For Cd3Te2Se (P3m1), which strain along [0001] under uniaxial stress gives a minimum direct gap of 0.303 eV, within 0.008 eV? Each run is a PBEsol calculation in Quantum ESPRESSO. Runs can be made only at -3.6, -2.4, -1.2 and 0 %. Settings in between cannot be run.

The search begins at 0 %, with a result of 0.207 eV. The first run used a setting at one end of the range. Its result was too low. Only settings on one side remain. The next run uses −2.4 % and gives 0.309 eV. This lies within the tolerance. The search ends.